The formation energy of crystals that contain barium and the search for a prescribed value

The aim is to identify, among 14 crystals that contain barium, one with a formation energy of -1.9718 eV/atom within 0.1000 eV/atom. The candidates are calculated one after the other with PBE in the unnamed code. The following table gives the mean atomic mass of the candidates, which is available before any calculation is made.

| candidate | structure | mean atomic mass (u) |
|---|---|---|
| Ba3ZrHf2O9 | P-3m1 | 67 |
| Ba2VAsO6 | P4/mmm | 50 |
| BaHfTi2O6 | P4/mmm | 51 |
| BaSrCuO3 | Pmmn | 56 |
| BaCdBiF | P4/nmm | 119 |
| BaSrNb2O6 | P4/mmm | 51 |
| Ba4MgCdSn2 | R-3m | 115 |
| Ba2TaAlO6 | P4/mmm | 58 |
| BaMgSeO | Pm | 64 |
| Ba2MnSnO6 | P4/mmm | 54 |
| BaSrHfPbO6 | Pmm2 | 71 |
| BaZnGaPt | R3m | 117 |
| Ba3Zr2Te7 | I4/mmm | 124 |
| Ba2YNbO6 | Fm-3m | 55 |

In earlier results for crystals that contain barium, the formation energy mostly rises with the mean atomic mass, a higher mean atomic mass going with a higher formation energy. This trend guides the selection. As the first candidate, Ba3Zr2Te7 is taken. Its formation energy comes out as -1.2352 eV/atom. Since the value exceeds the target, a candidate with a lower mean atomic mass is chosen, namely Ba4MgCdSn2 (115 u). The calculation yields -0.4809 eV/atom. For Ba4MgCdSn2, the result departs from the target instead of approaching it. The mean atomic mass therefore cannot be the sole guide, and the search goes on. To lower the result, a crystal with a lower mean atomic mass is required, and BaMgSeO, with 64 u, is selected. It gives -2.0048 eV/atom. The result lies within the tolerance of the target, so this is the crystal that was looked for, and the search is concluded after three runs.